To find which of 12 crystals that contain nitrogen came to a density of 6.93 g/cm³, within 0.30 g/cm³, candidates were calculated singly in SevenNet 0.13.0 with SevenNet-0. The mean atomic mass was already known for each candidate and is listed below.

| candidate | structure | mean atomic mass (u) |
|---|---|---|
| TiGeN2O | Cc | 32.9 |
| ScAlInN3 | I4mm | 38.1 |
| CrWCN | R3m | 65.5 |
| Sc2Al3GaN6 | P4mm | 27.1 |
| Ti4Ru2CN | P-3m1 | 52.5 |
| AgHg2N | P4/mmm | 130.8 |
| Ta4N | Pm-3m | 147.6 |
| NbN | NiAs type | 53.5 |
| NbVN2 | Pmm2 | 43.0 |
| ScInN2 | C2 | 46.9 |
| Sc3AlN4 | P2/m | 27.2 |
| Ti4MoCN4 | Imm2 | 35.5 |

For crystals that contain nitrogen, earlier results indicated that the density was mostly higher where the mean atomic mass was higher. This rule guided the search.

The search began with CrWCN, which gave 11.08 g/cm³.

The value lay above the target, so Sc2Al3GaN6, with a lower mean atomic mass (27.1 u), followed. It gave 4.60 g/cm³.

A linear estimate from the last two results placed the target near a mean atomic mass of 40.9 u. The closest candidate left was NbVN2, with 43.0 u, which gave 7.03 g/cm³.

This crystal matched the target of 6.93 g/cm³, and the search was ended after three runs.